### Selecting among crystals of space group I-4 by mean nearest-neighbour distance

To find a crystal with a mean nearest-neighbour distance of 2.477 Å within 0.010 Å among 9 crystals of space group I-4, candidates are calculated one after another with PBE in SIESTA.

The mean atomic mass of each candidate is already known and listed below.

```
candidate,mean atomic mass (u)
AlCdSbS4,56
Hf2ZnGeP4,77
AlGaAu2S4,77
AlGaAg2S4,55
GaPO4,27
NbPS4,42
CaLa4ZnSe8,92
AlGaCu2S4,44
MgZnGaCuS4,44
```

Earlier results for crystals of space group I-4 show that those with a higher mean atomic mass mostly have a larger mean nearest-neighbour distance, and this guides the choice of candidates.

The search opens with MgZnGaCuS4, at 2.360 Å.

This is too low, so a crystal with a higher mean atomic mass is next: AlGaAg2S4, with 55 u. It gives 2.371 Å.

The value is too low, which points to a higher mean atomic mass. The next candidate, AlCdSbS4 at 56 u, gives 2.398 Å.

A value that is too low calls for a higher mean atomic mass, so Hf2ZnGeP4, whose mean atomic mass is 77 u, is calculated next, giving 2.472 Å.

With this result the crystal sought is found, and no further candidates are examined.